A target effective electron mass among crystals of two elements

Among 11 crystals of two elements, we look for one with an effective electron mass of 0.350 mₑ within 0.030 mₑ, calculating the effective electron mass with LDA in FLEUR for one candidate at a time. Before these calculations, the crystal structures are relaxed with PBEsol.

The following table shows the band gap of each candidate, taken from earlier calculations.

| candidate | band gap (eV) |
|---|---|
| Na2O (Pn-3m) | 0.633 |
| CdF2 (fluorite) | 2.769 |
| Li2Te (antifluorite) | 2.343 |
| ZnTe (wurtzite) | 1.117 |
| HfO2 (fluorite) | 3.624 |
| LiCl (rock salt) | 6.218 |
| Na3Sb (Fm-3m) | 0.374 |
| GaP (zinc blende) | 1.432 |
| TiO2 (fluorite) | 1.027 |
| MgTe (zinc blende) | 2.241 |
| ZrO2 (fluorite) | 3.284 |

Among crystals of two elements, a larger band gap mostly goes with a larger effective electron mass, according to earlier results. The search uses this to pick the next candidate.

We begin with ZnTe, which gives 0.079 mₑ. The result is too low. A larger band gap points to CdF2, with 2.769 eV, and the calculation gives 0.365 mₑ. This crystal meets the target of 0.350 mₑ, and the search stops.